Which of 13 crystals that contain tin has a Debye temperature of 400.5 K, within 20.0 K? The Debye temperature is determined for one candidate at a time with MACE using MACE-MPA-0.

Each candidate's mean atomic mass, known from the outset, is collected in the table that follows.

| candidate | structure | mean atomic mass (u) |
|---|---|---|
| KSn2BiO6 | C2/m | 58.15 |
| Sr3Ru2SnO9 | P4/mmm | 48.51 |
| NbGe2Sn | P-4m2 | 89.22 |
| ZnIn2SnO6 | R3 | 50.97 |
| Si3GeSnC5 | C222_1 | 33.56 |
| SiGe2Sn | P-4m2 | 73.01 |
| Si14Ge4SnC | P1 | 40.72 |
| Si3Ge9Sn4 | Cm | 75.80 |
| SnO2 | I4_1/amd | 50.24 |
| Si5GeSnC5 | P3m1 | 32.65 |
| Cu2HgSnSe3S | Cm | 89.42 |
| ZnAg2SnS4 | Ama2 | 66.01 |
| Sn3P4 | P-43m | 68.58 |

For crystals that contain tin, earlier results show that the mean atomic mass and the Debye temperature mostly move in opposite directions, with a higher mean atomic mass usually coinciding with a lower Debye temperature, and the search made use of this.

Beginning with ZnAg2SnS4, one obtains a Debye temperature of 206.3 K.

Because the last value is too low, Sr3Ru2SnO9 is chosen next for its lower mean atomic mass of 48.51 u, yielding 472.3 K.

On a linear estimate from the two latest results, the target corresponds to a mean atomic mass of roughly 53.23 u, so ZnIn2SnO6 (50.97 u), the closest of those left, is calculated next and yields 404.5 K.

This value matches the target of 400.5 K within the tolerance, so this crystal is the one sought.